## Setting the volume per atom of Ni3Sn2S2 (R-3m) through the choice of biaxial strain in the (10-10) plane

Calculations with PET-OMat-S in UPET 0.3.1 determine at which biaxial strain in the (10-10) plane the volume per atom of Ni3Sn2S2 (R-3m) reaches 16.54 Å³ within 0.02 Å³. Calculations are available only at -1, -0.5, 0, +0.5 and +1 %.

At 0 %, the first run yields 16.64 Å³. As stretching a crystal usually gives it more volume and the result so far is too high, the search moves to -0.5 %, giving 16.55 Å³. The result matches the target of 16.54 Å³ within tolerance, and no further runs are needed.